**Search over biaxial strain in the (001) plane for a target band gap of MgCd2Se2S (Imm2)**

Using PBE in GPAW 26.7.0, I searched for the biaxial strain in the (001) plane at which MgCd2Se2S (Imm2) has a band gap of 1.163 eV, within 0.009 eV. Only the settings -3.6, -2.4, -1.2 and 0 % are open to calculation here.

A first calculation at 0 % gives 1.200 eV. The first run was at an extreme setting and gave a value that was too high. Only settings on one side of it remain, so I continued with −2.4 %, which gives 1.139 eV. A straight line through the last two runs reaches the target at about −1.5 %. The nearest setting available is −1.2 %, which gives 1.183 eV. No available setting meets the target. The results for the neighbouring settings −2.4 % and −1.2 % enclose 1.163 eV, yet both fall outside the tolerance. I list −1.2 % as the closest, with 1.183 eV, and linear interpolation between the two gives about −1.7 %.

The table below records every run, in the order in which I performed them.

```
strain (%)  band gap (eV)
0                   1.200
−2.4                1.139
−1.2                1.183
```